**Finding the strain along [001] under uniaxial stress that gives Sc2Ge3Te3Se3 (C2/m) the wanted mean nearest-neighbour distance**

Task: find the strain along [001] under uniaxial stress at which the mean nearest-neighbour distance of Sc2Ge3Te3Se3 (C2/m) reaches 2.786 Å, within 0.001 Å. Each trial is a PBE calculation in the unnamed plane-wave code. Keep in mind that calculations are possible at -0.8, 0, +0.8 and +1.6 % only.

A first calculation at +0.8 % yields 2.790 Å. So far the result is too high, and it is known that stretching a crystal usually moves its atoms apart. The search therefore continues with 0 % and obtains 2.786 Å. This meets the target: at 0 % the value is 2.786 Å, close enough to 2.786 Å, after two runs in total.